The volume per atom of Ga3Sb2As (P3m1) should come to 28.11 Å³, within 0.07 Å³. Calculations in CP2K with PBE+D3 show at which biaxial strain in the (0001) plane this happens. Runs are possible only at 0, +1, +2 and +3 %.

At 0 %, the first result is 27.66 Å³.
The value so far is too low. Since stretching a crystal usually gives it more volume, the next run uses +2 %. It gives 28.51 Å³.
A linear estimate places the target at about +1.1 %. Since +1 % is the nearest available setting, the next run uses it and gives 28.07 Å³.
The result is close enough to the target of 28.11 Å³. The search stops here.